The question here is at which strain along [010] under uniaxial stress the uniaxial stress of Zn3Cd (Pmm2) reaches -0.60 GPa, to within 0.05 GPa. We answer it with MACE-MPA-0 calculations in MACE. Any answer must be taken from the settings that can actually be run, which are -1.6, -0.8, +0.8 and +1.6 %.

Starting at +1.6 %, the result is 0.42 GPa. The current value is too high. It is known that more stretching needs more tensile stress, so +0.8 % is the sensible next step. The run at +0.8 % gives 0.24 GPa.

The result moved towards the target without reaching it, so -1.6 %, further along, is next. It yields -0.59 GPa. The result lies within the tolerance, which ends the search after three runs.